Pressure as a control parameter for the mean nearest-neighbour distance of BaClF (P4/nmm)

The aim was to identify the pressure at which BaClF (P4/nmm) has a mean nearest-neighbour distance of 2.78 Å, within 0.01 Å. To this end, PBEsol calculations were carried out with Quantum ESPRESSO 7.5. The search is limited to the values 0, 1.5, 3 and 6 GPa, at which calculations can be performed.

The first calculation, performed at 0 GPa, yielded 2.81 Å.

The value obtained so far was too high. Since pressure usually brings the atoms closer together, the search moved to 1.5 GPa, which gave 2.79 Å.

This is within the tolerance, and the search was therefore ended.